Which pressure brings the density of Zn2SeS (R3m) to 5.016 g/cm³, within 0.009 g/cm³? The answer is sought with PBEsol in VASP. Calculations are available only at the following settings: 0, 1, 2 and 3 GPa.

Starting at 0 GPa, the run gives 4.828 g/cm³. So far the result is too low. It is known that pressure raises the density. The search therefore continues with 2 GPa and obtains 4.958 g/cm³. The last two runs, joined by a straight line, point to about 2.9 GPa. The run at 3 GPa, the nearest setting, gives 5.018 g/cm³. This lies within the tolerance of the target, so the search ends after three runs.